## Screening of crystals of space group Cm for a set formation energy

Among 15 crystals of space group Cm, a crystal with a formation energy of −0.97 eV/atom, within 0.04 eV/atom, is sought. Each formation energy comes from an rVV10 calculation in the unnamed plane-wave code, done one candidate after another.

Earlier calculations give the volume per atom for each candidate, as listed below.

```
candidate      volume per atom (Å³)
Bi2TeSe2                      32.46
GeSb2Te2Se2                   29.99
ZrHf3Se12                     24.51
Sn2Pb2Te3Se3                  31.45
Si2Pb2Te3Se3                  29.28
NaCNO                         13.76
Sb3As                         31.17
BiSb2AsS6                     25.31
Al5GaAs3I3                    29.20
Ge2Pb2Te3Se3                  29.62
GaInSbP                       28.59
Li3AlGa2Se3S3                 18.32
TaMo3Se8                      21.55
ZrHfTeS3                      25.51
Al4Ga2As3I3                   29.35
```

The choice is guided by earlier results for crystals of space group Cm: those with a larger volume per atom mostly have a higher formation energy.

First, GaInSbP is calculated, giving −0.11 eV/atom. TaMo3Se8 follows, as its volume per atom of 21.55 Å³ is smaller and the last result was too high. The result is −0.63 eV/atom. The last two results, joined by a straight line, suggest a volume per atom near 16.95 Å³. Next is Li3AlGa2Se3S3 (18.32 Å³), the closest remaining, with −0.95 eV/atom. Here the result falls within the tolerance, identifying this crystal as the one looked for.